### Target minimum direct gap of MoS2 (P6_3/mmc): search over strain along [1-100] under uniaxial stress

For MoS2 (P6_3/mmc), the strain along [1-100] under uniaxial stress is to be found at which the minimum direct gap equals 1.661 eV to within 0.007 eV. The question is answered by calculations with PBE+D3(BJ), using VASP 6.6.1. No settings other than 0, +1, +2 and +3 % were considered in the calculations.

A first run is made at +3 %. It gives 1.570 eV.

The extreme setting used first gave too low a value. Consequently, only the settings on one side were left to be tried, and the run with +1 % followed, yielding 1.664 eV.

The target 1.661 eV is thereby reached within the tolerance, and no further runs were made.